Which of 11 crystals of space group P-4m2 has a band gap of 0.281 eV, within 0.060 eV? The band gap is calculated for one candidate at a time, with SCAN in VASP. The crystal structures were relaxed beforehand with another method, r2SCAN. For each candidate, the known mean atomic mass is shown in the table.

```
candidate   mean atomic mass (u)
GaIn5N6                    60.66
NiPd2MoGe2                 85.46
GaIn5As6                   91.11
MgZn2CdTe4                 97.23
ZrTiSe4                    75.83
HgPbTe2                   165.75
ScAl5N6                    21.99
GaIn5P6                    69.14
GaIn5Sb6                  114.53
Hf3GeO8                    61.34
MgGeP2                     39.72
```

Among crystals of space group P-4m2, a higher mean atomic mass mostly goes with a smaller band gap. This follows from earlier results and guides the search.

We start with GaIn5As6, which gives 0.000 eV. This is too low, so the next candidate has a lower mean atomic mass: ZrTiSe4, with 75.83 u. It gives 0.255 eV. The value fits the target within the tolerance. The search ends after two runs.